Among 9 crystals of space group R3m, I searched for one whose band gap equals 0.652 eV to within 0.030 eV, using MS2 calculations in VASP 6.6.1, one candidate at a time. I took the geometries from a prior relaxation with PBE+D3(BJ).

I used the already known mean atomic masses of the candidates, collected in the following table.

```
candidate  mean atomic mass (u)
ScSbTeSe2                 90.45
BiSbTeSe2                123.26
WSeS                      98.29
LuAgNF                    78.96
InS                       73.44
ZnPbSe2                  107.63
WS2                       82.65
SbAsTeSe2                 96.44
InTe                     121.21
```

In earlier results for crystals of space group R3m, the ones whose mean atomic mass is higher mostly have a band gap that is smaller. This trend, which I apply only within crystals of space group R3m, guided the choice.

The band gap of InS, the first candidate, is 1.111 eV. Because this is too high, I picked WSeS next, with a higher mean atomic mass (98.29 u). The calculation yields 0.933 eV. To bring the result down, I turned to ZnPbSe2, which has a higher mean atomic mass of 107.63 u. Its result is 0.766 eV. The value is above the target. Moving to a higher mean atomic mass, I calculated InTe, whose mean atomic mass is 121.21 u, and found 0.450 eV. Based on the results so far and the rule that guided the search, the crystal I was looking for should have a mean atomic mass between 107.63 u and 121.21 u. None of the candidates I had not yet tried falls in that range, so I ended the search after four runs. The closest result was that of ZnPbSe2, with 0.766 eV.